### Cu2GeS3 (Imm2): adjusting thickness of a film with (010) faces to reach a target mean nearest-neighbour distance

We look for the thickness of a film with (010) faces that brings the mean nearest-neighbour distance of Cu2GeS3 (Imm2) to 2.2167 Å, within 0.0010 Å, calculating each setting with PBEsol in the unnamed plane-wave code. We can only run the calculations at 5.5, 11, 16.5 and 22.1 Å.

The search opens with a run at 11 Å, which gives 2.2031 Å.
Since the value is too low and one run cannot tell the direction, we also run at 5.5 Å. The result is 2.1991 Å.
The last step made things worse, so the next setting, 16.5 Å, lies on the other side. It gives 2.2163 Å.
This is within the tolerance, so the search ends here.